Finding a crystal with a wanted density among crystals of space group Fmmm

The question here is which of 14 crystals of space group Fmmm has a density of 10.96 g/cm³, within 0.30 g/cm³. The density is calculated one candidate at a time with r2SCAN in the unnamed plane-wave code.

The following table gives the mean atomic mass of all candidates, which is known beforehand.

```
candidate,mean atomic mass (u)
C,12
Y,89
Bi,209
Tl,204
Cu,64
Ni,59
Al,27
Se,79
Sr,88
In,115
Ti,48
V,51
Sb,122
Nb,93
```

The choice of candidates was guided by a trend seen in earlier results for crystals of space group Fmmm: those with a higher mean atomic mass mostly have a higher density. The first calculation is for Ti and gives 4.30 g/cm³. The result lies below the target, so Bi is tried next, as its mean atomic mass is higher (209 u). It gives 11.09 g/cm³. The result is within the tolerance, which means this crystal is the answer, found after two runs.